**Finding the thickness of a film with (001) faces that gives WGe (P2_13) a chosen surface energy**

We want to find the thickness of a film with (001) faces at which WGe (P2_13) has a surface energy of 1.682 J/m², within 0.004 J/m². To find it, we use calculations with PBE, carried out in VASP 6.6.1. Calculations are available only at the following settings: 5, 7.5, 10 and 12.5 Å.

The search begins at 5 Å, where the result is 1.442 J/m². Since the first run already sat at one end of the range of settings and its value was too low, the remaining candidates all lie on one side of it. Of these, 7.5 Å comes next, and it gives 1.652 J/m².

We are closer now, though not yet there, so we go on in the same direction to 12.5 Å. This gives 1.692 J/m². The results at 7.5 Å and 12.5 Å enclose the target. We therefore run at 10 Å, in between, and get 1.683 J/m². This is within the tolerance of the target, so the search ends here.